Which of 11 crystals that contain gallium has a volume per atom of 23.25 Å³, within 0.30 Å³? To find out, the volume per atom is calculated for one candidate at a time with PBEsol+D3 in GPAW 26.7.0. The following table gives the known mean atomic mass of each candidate.

\begin{tabular}{lrr}
\hline
candidate & structure & mean atomic mass (u) \\
\hline
Ga3SbAs2 & I-4m2 & 80 \\
GaInTe2 & P-3m1 & 110 \\
GaS & P6\_3/mmc & 51 \\
Ga4Se3S & P3m1 & 68 \\
GaIn2P3 & Imm2 & 65 \\
GaInAsP & I2\_12\_12\_1 & 73 \\
GaInP2 & P-4m2 & 62 \\
GaB2SbP2 & P3m1 & 46 \\
AlGaCl6 & C2 & 39 \\
LaGaO3 & cubic perovskite & 51 \\
Li3Al2GaS6 & C2 & 28 \\
\hline
\end{tabular}

Since earlier results for crystals that contain gallium show that a higher mean atomic mass mostly goes with a larger volume per atom, the mean atomic mass of each candidate serves as a guide in choosing which one to try.

Our first calculation is for LaGaO3, and it returns a volume per atom of 11.71 Å³. That result is too low, so a crystal with a higher mean atomic mass comes next: GaInTe2, whose mean atomic mass is 110 u. It gives 31.36 Å³. If the last two results are joined by a straight line, the target falls at a mean atomic mass of about 86 u. The nearest candidate still available is Ga3SbAs2, at 80 u, with a result of 24.39 Å³. From the last two points, a straight line reaches the target at a mean atomic mass of about 75 u. We therefore calculate GaInAsP, whose mean atomic mass of 73 u is closest, and obtain 23.66 Å³. Drawing a straight line through the two latest results, we expect the target near a mean atomic mass of 69 u. The closest remaining candidate is Ga4Se3S (68 u), which yields 23.12 Å³. This crystal is therefore the one the search was looking for.